Tuning the mean nearest-neighbour distance of SnTe (rock salt) by biaxial strain in the (0001) plane

The aim is to find the biaxial strain in the (0001) plane that brings the mean nearest-neighbour distance of SnTe (rock salt) to 3.1520 Å, to within 0.0010 Å. Calculations use PBEsol in VASP. The available settings are 0, +0.75, +1.5 and +2.25 %, and runs are limited to these.

We start at 0 % and obtain 3.1448 Å. So far the result is too low. Given that stretching a crystal usually moves its atoms apart, +1.5 % is the natural next step, and it gives 3.1602 Å.

A straight line through the last two runs reaches the target at about +0.70 %. The nearest available setting is +0.75 %, which gives 3.1524 Å. That is close enough to the target of 3.1520 Å, and the search stops here.